The study seeks the pressure at which RuSi (CsCl type) has a density of 8.90 g/cm³, within 0.02 g/cm³. We run PET-MAD-S 1.6 in UPET to find it. Runs are available at 0, 3, 6 and 12 GPa and at no other setting.

We start at 12 GPa and obtain 9.09 g/cm³. It is known that pressure raises the density. As the present result is too high, the search continues with 6 GPa and finds 8.89 g/cm³.

That meets the target of 8.90 g/cm³ within the tolerance, and the search stops after two runs. From an interpolation between the runs, we estimate that 6.30 GPa gives exactly 8.90 g/cm³.